## Which of the indium-doped crystals has the maximum gap near the Fermi level we want

We search 14 indium-doped crystals for a maximum gap near the Fermi level of 0.43 eV, within 0.07 eV, calculating one candidate at a time with LDA in CP2K. Earlier calculations tell us the change in volume per atom of all the candidates. Let us write them down.

<table>
<tr><th>candidate</th><th>crystal structure</th><th>defect</th><th>change in volume (%)</th></tr>
<tr><td>GeSnO4</td><td>P-42_1m</td><td>In-doped, cell of 24 atoms</td><td>1.651</td></tr>
<tr><td>Pb2SeS</td><td>R-3m</td><td>In-doped, cell of 28 atoms</td><td>−0.972</td></tr>
<tr><td>Sc2AlGaN4</td><td>I-4</td><td>In-doped, cell of 32 atoms</td><td>2.458</td></tr>
<tr><td>Cd2HgS3</td><td>Imm2</td><td>In-doped, −0.75% biaxial strain in the (001) plane, cell of 30 atoms</td><td>0.884</td></tr>
<tr><td>ZnCu2GeS4</td><td>I-42m</td><td>In-doped, cell of 40 atoms</td><td>2.284</td></tr>
<tr><td>MgCdS2</td><td>R-3m</td><td>In-doped, cell of 28 atoms</td><td>0.583</td></tr>
<tr><td>Zn2Si2As3P</td><td>C2</td><td>In-doped, cell of 48 atoms</td><td>1.317</td></tr>
<tr><td>Y2CdS4</td><td>spinel</td><td>In-doped, cell of 28 atoms</td><td>0.081</td></tr>
<tr><td>Al2CdS4</td><td>spinel</td><td>In-doped, cell of 28 atoms</td><td>2.208</td></tr>
<tr><td>ZnS</td><td>zinc blende</td><td>In-doped, cell of 32 atoms</td><td>2.888</td></tr>
<tr><td>CdH2O2</td><td>P-3m1</td><td>In-doped, +1% biaxial strain in the (0001) plane, cell of 30 atoms</td><td>1.290</td></tr>
<tr><td>GaAgTe2</td><td>I-42d</td><td>In-doped, cell of 32 atoms</td><td>1.269</td></tr>
<tr><td>Si3Ge7</td><td>R3m</td><td>In-doped, cell of 30 atoms</td><td>1.871</td></tr>
<tr><td>Al2Ga3As2P3</td><td>R3m</td><td>In-doped, cell of 30 atoms</td><td>1.538</td></tr>
</table>

For indium-doped crystals, earlier results tell us something useful: when the change in volume per atom is larger, the maximum gap near the Fermi level is mostly larger too. So we let the change in volume per atom steer the search.

We try In-doped MgCdS2 first and find 0.95 eV. Too high. We move to a smaller change in volume per atom and take In-doped Y2CdS4, whose change in volume per atom is 0.081 %. It gives 0.58 eV. Since we're above the target, we try In-doped Pb2SeS, with its smaller change in volume per atom of −0.972 %. It gives 0.45 eV. That matches what we want, so this crystal is our answer.